A search for a target density of ZrHf3O8 (Amm2) by adjusting the share of Hf replaced by Ti

Using AM05 in SIESTA, we search for the share of Hf replaced by Ti that gives ZrHf3O8 (Amm2) a density of 4.37 g/cm³, within 0.30 g/cm³. At settings other than 0, 33.3, 66.7 and 100 %, no runs could be done.

A first run at 66.7 % results in 6.55 g/cm³. This is too high, and one run does not show which way to go, so a second run is made at 0 %. It gives 9.50 g/cm³.

The last step went the wrong way, so the next run is at 100 %, on the other side. It gives 4.47 g/cm³. This is within the tolerance, so the search ended after three runs.